Question: which of 10 crystals that contain arsenic has a volume per atom of 25.48 Å³, within 0.20 Å³? The volume per atom is calculated with r2SCAN in VASP 6.6.1, one candidate at a time.

The following table gives the mean atomic mass, known beforehand, for every candidate.

```json
[
  {"candidate": "In3As", "structure": "Cu3Au type", "mean atomic mass (u)": 104.85},
  {"candidate": "As2S", "structure": "P4/nmm", "mean atomic mass (u)": 60.63},
  {"candidate": "CaIn2As2", "structure": "P6_3/mmc", "mean atomic mass (u)": 83.91},
  {"candidate": "AlInAs2", "structure": "P-4m2", "mean atomic mass (u)": 72.91},
  {"candidate": "Ga2AsP", "structure": "R3m", "mean atomic mass (u)": 61.34},
  {"candidate": "In3BAs4", "structure": "P-43m", "mean atomic mass (u)": 81.87},
  {"candidate": "Ga4As3P", "structure": "Pmm2", "mean atomic mass (u)": 66.83},
  {"candidate": "CdGeAs2", "structure": "P-4m2", "mean atomic mass (u)": 83.72},
  {"candidate": "In2AsN", "structure": "P-4m2", "mean atomic mass (u)": 79.64},
  {"candidate": "GaAlAs2", "structure": "P-4m2", "mean atomic mass (u)": 61.64}
]
```

The selection uses a trend seen in earlier results for crystals that contain arsenic: a higher mean atomic mass mostly comes with a larger volume per atom. Starting with As2S gives 21.07 Å³. Below target, so the next choice is CdGeAs2, with a higher mean atomic mass of 83.72 u. It yields 25.46 Å³. With a deviation from 25.48 Å³ inside the tolerance, this crystal is the one sought.